# Searching crystals of space group P-43m that contain arsenic for a target band gap

Among 8 crystals of space group P-43m that contain arsenic, we look for one with a band gap of 0.5 eV within 0.1 eV. HSE03 calculations in VASP 6.6.1 handle one candidate after the other. We take the crystal structures from relaxations carried out with PBE.

The following table gives the known mean atomic mass for all candidates.

```
candidate  mean atomic mass (u)
Ga3InAs4                     78
AlIn3As4                     84
Al3InAs4                     62
In4AsP3                      78
B4Sb3As                      60
GaIn3As4                     89
B4SbAs3                      49
In4As3P                      89
```

Among crystals of space group P-43m that contain arsenic, a higher mean atomic mass mostly goes with a smaller band gap, according to earlier results. The search uses this to pick candidates.

B4Sb3As comes first and gives a band gap of 1.2 eV.

That is too high, so the next candidate has a higher mean atomic mass: Ga3InAs4, at 78 u. It gives 0.5 eV.

That matches the target of 0.5 eV within the tolerance, and the search ends after two runs.